Target: a mean nearest-neighbour distance of 2.6912 Å for ZrTiCu2 (P4mm), within 0.0004 Å. To get there, the biaxial strain in the (001) plane is changed and each run is calculated in LAMMPS with EAM. We can set up runs at -0.5, 0, +0.5 and +1 % and at no other setting.

Starting at +1 %, the calculation gives 2.6971 Å. So far the value is too high. Known from physics: stretching a crystal usually moves its atoms apart. Next run uses +0.5 % and gives 2.6939 Å.

Straight-line estimate: +0.08 %. The run at 0 %, nearest to it, yields 2.6910 Å. Close enough to 2.6912 Å. Stopped after three runs.

In the order they were carried out, the runs were as follows.

```
strain (%)  mean nearest-neighbour distance (Å)
1                                        2.6971
0.5                                      2.6939
0                                        2.6910
```